**Sn3Se4S2 (P3m1) and its volume per atom: a scan of strain along [1-100] under uniaxial stress**

To find the strain along [1-100] under uniaxial stress giving Sn3Se4S2 (P3m1) a volume per atom of 25.209 Å³ (tolerance 0.020 Å³), a series of r2SCAN+D3(BJ) calculations was carried out in VASP 6.6.1. The settings open to calculation are limited to -0.75, 0, +0.75 and +1.5 %.

The first run, at 0 %, gives 25.154 Å³. At this stage the result is too low. It is known that stretching a crystal usually gives it more volume, so the search moved to +1.5 %, which gave 25.321 Å³. A linear estimate from the last two runs puts the target at roughly +0.49 %. The closest setting available is +0.75 %, and it gives 25.243 Å³. No available setting reaches 25.209 Å³ within the tolerance. The adjacent settings 0 % and +0.75 % give results on either side of it. Setting +0.75 % is the closer, with 25.243 Å³, and a linear estimate between the two gives about +0.46 %.